At which pressure does the volume per atom of TaVSi2 (Pmmm) come to 13.6 Å³, within 0.1 Å³? Calculations with PBE in CP2K answer this. At present, the runs are limited to 0, 5, 10 and 20 GPa.

A first calculation at 0 GPa yields 14.4 Å³. It is known that pressure lowers the volume per atom. With the current value too high, the next setting is 10 GPa, and it gives 13.7 Å³. This is within the tolerance, so the search ends here.